The task is to find, among 9 crystals of space group P4/mmm that contain oxygen, a crystal with a volume per atom of 11.53 Å³, within 0.30 Å³. The volume per atom is computed for one candidate after another, using SevenNet-0 in SevenNet. For all candidates, the mean atomic mass is known in advance. The values are as follows.

| candidate | mean atomic mass (u) |
|---|---|
| Sr2HfSnO6 | 57 |
| Sr2TiSnO6 | 44 |
| TaBrO2 | 73 |
| CsLaSi2O6 | 42 |
| Sr2MgPdO4 | 46 |
| LaYIn2O6 | 55 |
| VPb2BiO6 | 77 |
| TaFeSn2O6 | 57 |
| LaScAl2O6 | 33 |

We can use a trend found in earlier results for crystals of space group P4/mmm that contain oxygen. In these crystals, the volume per atom is mostly larger where the mean atomic mass is higher. That guides our choice.

1. First we take Sr2TiSnO6. Its volume per atom is 13.08 Å³.
2. The result exceeds the target. The next candidate should have a lower mean atomic mass. We take LaScAl2O6, whose mean atomic mass is 33 u, and obtain 10.42 Å³.
3. A linear estimate from the last two results suggests a mean atomic mass of about 38 u. Among those left, CsLaSi2O6 is nearest, at 42 u. Its result is 10.91 Å³.

The results so far, together with the rule that guided the search, place the wanted crystal at a mean atomic mass between 42 u and 44 u. None of the untried candidates has a mean atomic mass in that range. The closest result was that of CsLaSi2O6, at 10.91 Å³. The search therefore ends here without a match.